Using PBEsol in the unnamed plane-wave code, we calculate the longitudinal speed of sound of 15 crystals that contain tin one by one until we find a value within 0.100 km/s of 4.500 km/s. Previous calculations provide the mean nearest-neighbour distance for every candidate:

| candidate | mean nearest-neighbour distance (Å) |
|---|---|
| GeSnS2 (R-3m) | 2.74 |
| WSnO5 (Cm) | 1.92 |
| MgCdSn2P4 (I-4) | 2.52 |
| Ag2SnTe3 (Cmc2_1) | 2.74 |
| Zr2SnC (P6_3/mmc) | 2.49 |
| Cu2AuPd6Sn3 (Pmmm) | 2.75 |
| HfVSn2O8 (Immm) | 1.99 |
| Rh7Sn (Fm-3m) | 2.71 |
| VSnO4 (Cmmm) | 1.94 |
| GeSnSeS (R3m) | 2.73 |
| Ge2SnPbSe4 (P4/mmm) | 2.91 |
| V12AlSn3 (Fm-3) | 2.44 |
| MgSnO3 (R32) | 2.05 |
| ZrNi2Sn (P6_3/mmc) | 2.60 |
| Ba2Sn3O8 (C2/m) | 2.15 |

In earlier results for crystals that contain tin, candidates with a larger mean nearest-neighbour distance mostly showed a lower longitudinal speed of sound. That trend guides the selection here.

Run 1: Rh7Sn, giving 6.016 km/s. Since the value is too high, the next choice is Ge2SnPbSe4, whose mean nearest-neighbour distance of 2.91 Å is larger. It yields 4.046 km/s. The last two results, joined by a straight line, indicate a mean nearest-neighbour distance of about 2.86 Å. The next candidate is therefore Cu2AuPd6Sn3, whose mean nearest-neighbour distance of 2.75 Å is closest, and the calculation gives 4.447 km/s. This crystal meets the target of 4.500 km/s within the tolerance, so it is the one we were looking for, found after three runs.